We determine at what thickness of a film with (110) faces the density of states near the Fermi level of NbAlRu2 (P4/mmm) comes to 0.773 states/eV per atom within a tolerance of 0.030 states/eV per atom. The calculations are carried out with PBE in VASP 6.6.1. Within the present set of calculations, the setting can take only the values 4.4, 6.6, 8.8 and 11 Å, and values in between are not accessible.

Starting at 8.8 Å, we obtain 0.570 states/eV per atom. Since the value is too low and a single point cannot indicate which way to proceed, a second run at 4.4 Å follows. It gives 0.988 states/eV per atom. Since the results at 4.4 Å and 8.8 Å bracket the target, we continue at 6.6 Å, which lies between them, and obtain 0.790 states/eV per atom. That is close enough to the target, so the search stops at this point, having taken three runs.

The runs described above are listed in the table below in the order in which they were carried out.

| thickness (Å) | DOS within 0.2 eV of the Fermi level (states/eV per atom) |
|---|---|
| 8.8 | 0.570 |
| 4.4 | 0.988 |
| 6.6 | 0.790 |